The aim here is to find the share of Si replaced by Sn at which Si3Ge3N8 (P-6) has a density of 4.3 g/cm³, within 0.1 g/cm³. The calculations use PBEsol in GPAW 26.7.0. We only have calculations at 0, 33.3, 66.7 and 100 %, so those are the settings to choose from.

Starting at 100 %, we get 5.7 g/cm³. An extreme setting was tried first. The value there is too high. Only one direction is left open. Setting 33.3 % is run next. It yields 4.8 g/cm³. Since the last step helped but not enough, we push on to 0 %, which gives 4.3 g/cm³. This is close enough to the target of 4.3 g/cm³, and the search ends after three runs.

Below is every run from this entry, sorted by when it was made.

| share replaced (%) | density (g/cm³) |
|---|---|
| 100 | 5.7 |
| 33.3 | 4.8 |
| 0 | 4.3 |